## Finding the right strain along [11-20] under uniaxial stress for a chosen mean nearest-neighbour distance in TiSi3C4 (P3m1)

The aim is to find the strain along [11-20] under uniaxial stress that gives TiSi3C4 (P3m1) a mean nearest-neighbour distance of 1.894 Å, within 0.001 Å. This is worked out with a series of calculations using PET-OMAD-S in UPET. Results can be obtained for -4.5, -3, -1.5 and 0 % and nothing in between.

We start at 0 % and get 1.900 Å. With the current value too high, we can use a simple physical fact. Stretching a crystal usually moves its atoms apart. Following this, the search moves to -3 % and obtains 1.887 Å. Drawing a straight line through the last two results puts the target near -1.4 %. We take -1.5 %, the closest setting on offer, and get 1.894 Å. With this result inside the tolerance, the search is complete after three runs.